We look for the pressure at which Au (fcc) has a volume per atom of 15.90 Å³, within 0.06 Å³, and run PBEsol calculations in SIESTA 5.4.2 to find it. The data set contains runs at 0, 4, 8 and 16 GPa only.

A first run at 0 GPa returns 17.03 Å³. So far the result is too high. Because pressure lowers the volume per atom, the next run uses 8 GPa and obtains 16.42 Å³. From a linear estimate through the last two points, the target lies near 14.8 GPa. We take 16 GPa, the nearest setting, and get 15.89 Å³. This lies within the tolerance, so the search stops.